# Screening crystals that contain titanium for a wanted effective hole mass

Which of these 10 crystals that contain titanium has an effective hole mass of 1.49 mₑ, give or take 0.06 mₑ? We go through them one by one, computing the effective hole mass with TASK in VASP. The starting point is a set of structures relaxed with r2SCAN, a different method from the one behind these results. Earlier calculations provide the band gap for all of the candidates, collected in this table:

| candidate | structure | band gap (eV) |
|---|---|---|
| CaTiN2 | P3m1 | 2.24 |
| Ti2GaPt2Sb | I-42d | 1.06 |
| TiSnO3 | P2_1/m | 2.71 |
| BaTiAl2O6 | P4/mmm | 0.74 |
| TiMnAlPt | F-43m | 0.56 |
| ZrHf2TiO8 | C2/m | 3.46 |
| TiO2 | Pbca | 3.16 |
| TiZnN2 | P3m1 | 1.61 |
| TiCdN2 | P3m1 | 1.31 |
| TiSnS4 | I-4 | 1.62 |

For crystals that contain titanium, earlier results show that the band gap and the effective hole mass mostly rise together, with a larger band gap going along with a larger effective hole mass, and that guides the search.

We start with TiCdN2, and its effective hole mass comes out as 0.40 mₑ. The value is too low. The next choice is therefore TiO2, which has a larger band gap of 3.16 eV, and its result is 1.50 mₑ. This is the one we wanted, and the search ends after two runs.